To find the shear strain between [0001] and [11-20] at which GaP (wurtzite) has a minimum direct gap of 2.889 eV within 0.004 eV, runs at several settings are calculated with PBE0 in VASP 6.6.1. Structural relaxation was done beforehand with PBEsol, a different method from that of the calculations themselves. Calculations are available only at 0, +1.8, +3.6 and +5.4 %.

At 0 %, the first calculation gives 2.901 eV. At the first setting, which lies at the edge of the range, the value was too high. The search continues on the only side left, with +1.8 %, and the result is 2.882 eV. The settings 0 % and +1.8 % are neighbours, and the target of 2.889 eV lies between their results, yet neither result falls within the tolerance. The closer of the two is +1.8 %, with 2.882 eV. A straight line between the two results would reach the target at about +1.1 %.